The pressure at which Ga2In3As2P3 (R3m) reaches a target lattice parameter a

We look for the pressure at which the lattice parameter a of Ga2In3As2P3 (R3m) reaches 4.090 Å within 0.004 Å, and answer this with r2SCAN+D4 calculations in the unnamed code. Calculations are possible at 0, 1, 2, 3 and 4 GPa and at no intermediate or further settings.

At 4 GPa, the first run yields 4.020 Å. So far the result is too low, and pressure usually shortens the lattice parameters. The search therefore continues with 2 GPa and obtains 4.053 Å. From a linear estimate through the last two runs, the target lies at about -0.2 GPa. The closest setting we can use is 0 GPa, which gives 4.091 Å. With this value inside the tolerance, no further run is needed.